I go through 10 crystals of space group I-4 that contain phosphorus one by one, calculating the density with PET-OMat-S in UPET 0.3.1, until one is within 0.10 g/cm³ of 4.11 g/cm³.

For all candidates the mean atomic mass is known beforehand, as listed here:

| candidate | mean atomic mass (u) |
|---|---|
| Ga5As4P | 68 |
| Ni3P | 52 |
| Al5AsP4 | 33 |
| TlAgSn2P4 | 84 |
| SrCdSn2P4 | 70 |
| Zn2SiSnP4 | 50 |
| Al5SbP4 | 38 |
| ZnSi2GeP4 | 40 |
| KGe2BiP4 | 65 |
| MgCdSn2P4 | 62 |

For crystals of space group I-4 that contain phosphorus, earlier results suggest that the density is mostly higher where the mean atomic mass is higher. I pick candidates on that basis. First candidate: TlAgSn2P4. Its density comes out as 5.33 g/cm³. Too high, so next a crystal with a lower mean atomic mass: SrCdSn2P4, at 70 u. It gives 4.04 g/cm³. That is the one. I stop here.